The target is a density of 2.982 g/cm³ for CaMgC2O6 (R-3), within 0.010 g/cm³, and the variable to adjust is the pressure. Each run was a calculation with PBE in CP2K 2026.2. It should be said that runs could only be carried out at 0, 3, 6 and 9 GPa, and no intermediate settings were considered.

The first run, at 0 GPa, gives 2.728 g/cm³. It is known that pressure raises the density. As the result up to this point was too low, this pointed towards 6 GPa, which gave 2.910 g/cm³. A linear estimate from the last two runs puts the target at roughly 8.4 GPa, so the next run was at 9 GPa, the closest setting available. It gives 2.988 g/cm³. Since this is within the tolerance, the search stopped at this point, having taken three runs.